We want to find the biaxial strain in the (10-10) plane that brings the mean nearest-neighbour distance of CoCu (WC type) to 2.5051 Å, within 0.0010 Å. The mean nearest-neighbour distance is calculated with MEAM, using LAMMPS. Only the settings 0, +0.75, +1.5 and +2.25 % can be used for the calculations.

Starting at 0 %, the calculation gives 2.5146 Å.

The starting setting sat at the edge of what is available, and the value it produced is too high. That leaves only settings on one side. Running +0.75 % next gives 2.5053 Å. With this result inside the tolerance, the search for 2.5051 Å is complete after two runs.